Finding the biaxial strain in the (001) plane that gives HgCdSe2 (P-4m2) a chosen volume per atom

Using VASP 6.6.1 with r2SCAN, we search for the biaxial strain in the (001) plane at which the volume per atom of HgCdSe2 (P-4m2) equals 29.17 Å³ to within 0.02 Å³. The settings open to us are limited to -1, -0.5, 0, +0.5 and +1 %, so only these can be considered.

At -0.5 %, the first calculation yields 29.24 Å³. The result is too high. Physics helps with the next choice here: stretching a crystal usually gives it more volume. Following this, we move to -1 %, which gives 29.16 Å³.

Since this falls within the tolerance, the search ends after two runs. If we interpolate between the runs, the value 29.17 Å³ itself lies at about -0.937 %.